# Exercise: the strain along [010] under uniaxial stress that gives W3MoSe6S2 (Pm) a chosen band gap

The band gap of W3MoSe6S2 (Pm) is to reach 1.266 eV, within 0.005 eV, by a suitable choice of strain along [010] under uniaxial stress. Calculations with GFN1-xTB in tblite find it. The available settings are limited to 0, +1.5, +3 and +4.5 %.

At +4.5 %, the first run gives 1.095 eV. Since the first run sat at the end of the range and came out too low, the search can move in one direction only. Step: +3 %, giving 1.196 eV. A straight line through the last two runs reaches the target at about +2.0 %. The nearest available setting is +1.5 %, which gives 1.251 eV. The last step went the right way but not far enough, so the next run is at 0 %, further on. It gives 1.264 eV. This matches 1.266 eV within the tolerance, which ends the search.